We want to find, among 8 crystals of four elements, one whose Fermi velocity is 1.91 ×10⁵ m/s to within 0.09 ×10⁵ m/s. Each candidate is calculated in turn with PW91 in FLEUR. All structures were first relaxed with PBEsol and then used as they were. The following table gives the known mean atomic mass for every candidate.

| candidate | mean atomic mass (u) |
|---|---|
| TaVCN (P-6m2) | 64.5 |
| TiTaCN (P3m1) | 63.7 |
| ScZrTaV (Pmm2) | 92.0 |
| AlCoNiCu (I-4m2) | 52.0 |
| ScZrVMn (Pmmm) | 60.5 |
| ZrHfGeN (R3m) | 89.1 |
| TaRuWMo (F-43m) | 140.5 |
| TaNbCN (P3m1) | 75.0 |

Earlier results help here. Among crystals of four elements, those whose mean atomic mass is higher mostly have a Fermi velocity that is higher, and this guides the choice. The first candidate is TiTaCN, and its Fermi velocity comes out as 2.58 ×10⁵ m/s. This is too high, so we turn to a crystal with a lower mean atomic mass: AlCoNiCu, with 52.0 u. It gives 1.86 ×10⁵ m/s. That settles the search: this crystal is the one that was looked for.